## Biaxial strain in the (001) plane as a control on the volume per atom of Th3Ge2 (P4/mbm)

Which biaxial strain in the (001) plane gives Th3Ge2 (P4/mbm) a volume per atom of 25.339 Å³, within 0.030 Å³? We answer this with PBEsol calculations in the unnamed plane-wave code. We treat the settings as a discrete list: -2.25, -1.5, -0.75 and 0 %. A run at any value outside this list is not possible.

Our first setting is 0 %. It gives 25.540 Å³. The last value is too high, and stretching a crystal usually gives it more volume. So we step to -1.5 %, where the calculation returns 25.181 Å³. If we draw a straight line through the last two results, it hits the target near -0.84 %. At -0.75 %, the nearest setting, we obtain 25.353 Å³. This result meets the target within the tolerance, and the search ends.